We sought to identify which of 9 crystals of space group P3m1 has a bulk modulus of 79.30 GPa, to within 3.00 GPa, by calculating the bulk modulus of one candidate at a time with SevenNet-l3i5 in SevenNet.

The volume per atom of each candidate, as obtained in earlier calculations, appears in the table below.

```
candidate    volume per atom (Å³)
Y2AlGaN4                   14.825
LuScAl2O6                  11.918
YGaN2                      15.161
AgSbTeSe                   27.007
Ti3Nb3Al2C4                13.230
In2SbAs                    33.007
Tl2CO                      18.891
GaB2As3                    16.246
In3AsN2                    19.692
```

Earlier data for crystals of space group P3m1 suggest that the volume per atom and the bulk modulus vary in opposite directions: where the volume per atom is larger, the bulk modulus is mostly lower. The choice of candidates followed this pattern.

1. We began with Tl2CO, for which the bulk modulus was calculated to be 68.21 GPa.
2. The result lies below the target. The next candidate, GaB2As3, has a smaller volume per atom (16.246 Å³) and gave 81.35 GPa.

As the value lies within the tolerance, this is the crystal sought, found after two runs.